The share of Sn replaced by Ge at which BaSn3 (P6_3/mmc) attains a given mean nearest-neighbour distance

Calculations with LDA in the unnamed code serve to find the share of Sn replaced by Ge at which the mean nearest-neighbour distance of BaSn3 (P6_3/mmc) equals 2.791 Å within 0.020 Å. Runs could be performed at 0, 16.7, 66.7 and 83.3 % and at no other settings.

The search starts at 66.7 %, which gives 2.825 Å. With the value too high and only one run so far, a second run at 83.3 % is needed. It yields 2.782 Å.

This meets the target: at 83.3 % the value is 2.782 Å, after two runs in all. An interpolation between the runs places exactly 2.791 Å at about 79.8 %.